## Choosing the pressure that gives TiGeO4 (F-43m) a wanted maximum zone-centre phonon frequency without LO shift

We want the pressure at which TiGeO4 (F-43m) has a maximum zone-centre phonon frequency without LO shift of 1066.2 cm⁻¹, give or take 4.0 cm⁻¹. To find it we run r2SCAN calculations with VASP. Now, runs can be done at 0, 1.5, 3, 4.5 and 6 GPa, but not at any other setting.

We start at 0 GPa, which gives 1041.9 cm⁻¹. An extreme setting was tried first, and its value is too low. The search therefore moves to the remaining side, starting with 3 GPa, which yields 1084.2 cm⁻¹. The linear estimate from the last two runs is about 1.7 GPa. We take 1.5 GPa, as close as we can get, which gives 1063.6 cm⁻¹. This lands close enough to 1066.2 cm⁻¹, so we are done after three runs.